Searching crystals that contain sulfur for a desired volume per atom

The question here is which of 8 crystals that contain sulfur has a volume per atom of 19.2 Å³ to within 0.4 Å³. We calculate the volume per atom candidate by candidate with LDA, using SIESTA.

For guidance we list the known mean atomic mass of each candidate:

| candidate | structure | mean atomic mass (u) |
|---|---|---|
| CaCuSO | Pmmm | 37.92 |
| SnPb4Te3S2 | C2/m | 139.44 |
| In2SeS | Pmn2_1 | 85.17 |
| ReMoSeS3 | P3m1 | 76.22 |
| Mg3Zn2S5 | I4/mmm | 36.40 |
| Mo2Te2SeS | P-6m2 | 93.02 |
| NbMo3S8 | Imm2 | 53.10 |
| ZnHgTeS | P3m1 | 106.41 |

We are guided by earlier results for crystals that contain sulfur, in which a higher mean atomic mass mostly came with a larger volume per atom.

Calculating ZnHgTeS first, we find a volume per atom of 26.2 Å³. This is too high, so we turn to a crystal with a lower mean atomic mass: NbMo3S8, whose mean atomic mass is 53.10 u. It gives 17.1 Å³. Drawing a straight line through the last two points, we expect the target at a mean atomic mass of roughly 65.40 u. ReMoSeS3, at 76.22 u, is the nearest of those remaining and gives 17.5 Å³. Since the value is too low, the next candidate should have a higher mean atomic mass. We chose In2SeS, with 85.17 u, and found 23.7 Å³. None of the candidates left untried has a mean atomic mass between 76.22 u and 85.17 u, which is where the results and the search rule place the crystal we want. We therefore close the search without a match. Of all the crystals computed, ReMoSeS3 came nearest, at 17.5 Å³.